Which of 11 films that contain antimony has an electron affinity of 4.618 eV, within 0.090 eV? To answer this, the electron affinity is calculated for one candidate at a time with PBE in GPAW. The crystal structures were relaxed beforehand with PBEsol. Each candidate's band gap, from earlier calculations, appears in the table below.

```
candidate          crystal structure                     film  band gap (eV)
K2HfSb2S6(10-10)                 P-3                   11.7 Å           1.53
B2SbAs(11-20)                    R3m                    8.9 Å           0.26
InAlSb2(11-20)                   R3m                    4.5 Å           1.31
Ga2SbP(10-10)                      –    8 Å, P at the surface           0.69
GaInSb2(11-20)                  P3m1                    6.7 Å           0.53
IrSbTe(100)                   Pca2_1                    6.4 Å           0.45
Ga2InBiSb2(11-20)               P3m1                    4.5 Å           0.97
Ga3Sb2P(10-10)                     –   11 Å, P at the surface           0.42
K3Sb(0001)                  P6_3/mmc                   21.4 Å           0.49
In5Sb2As3(110)                     –  11 Å, Sb at the surface           0.44
GaSb(110)                zinc blende                    4.3 Å           1.01
```

Guided by earlier results for films that contain antimony, in which a larger band gap mostly came with a smaller electron affinity, the search picks its candidates accordingly.

The first candidate is Ga2InBiSb2(11-20), with a calculated electron affinity of 3.499 eV.

Because the last result is too low, IrSbTe(100) is chosen next for its smaller band gap, 0.45 eV. It yields 4.357 eV.

A straight line through the last two results places the target at a band gap of about 0.29 eV. Of the remaining candidates, B2SbAs(11-20) comes closest (0.26 eV), and it gives 4.604 eV.

With this value inside the tolerance, the search is complete after three runs.